Worked exercise: screening crystals of space group P3m1 that contain tin for a given density of states near the Fermi level

Out of 9 crystals of space group P3m1 that contain tin, the aim was to find one with a density of states near the Fermi level of 0.37 states/eV per atom, allowing 0.01 states/eV per atom. Candidates were calculated one after another with revPBE in GPAW. The calculations started from structures that had been relaxed with PBE.

The table below listed the candidates with their mean atomic mass, which was known before the search began.

| candidate | mean atomic mass (u) |
|---|---|
| GeSnPb2 | 151 |
| Si3GeSn2C4 | 44 |
| Mo2GeSn | 96 |
| InAgSn | 114 |
| InAuSn | 144 |
| Si2GeSn | 62 |
| SiGe4Sn3 | 84 |
| InCuSn | 99 |
| InPdSn | 113 |

The choice was guided by earlier results for crystals of space group P3m1 that contain tin: among them, a higher mean atomic mass mostly came with a higher density of states near the Fermi level.

1. For the first candidate, Si2GeSn, the calculation gave 0.09 states/eV per atom.
2. The last value fell short of the target, so InAgSn, with its higher mean atomic mass of 114 u, was calculated next, giving 0.44 states/eV per atom.
3. From the last two results, a linear estimate gave a mean atomic mass of about 104 u. Of those not yet calculated, InCuSn was nearest at 99 u. It gave 0.34 states/eV per atom.
4. The value lay below the target, so the search moved to a higher mean atomic mass. For InPdSn, with 113 u, the calculation gave 0.37 states/eV per atom.

This crystal met the target within the tolerance, and the search ended after four runs.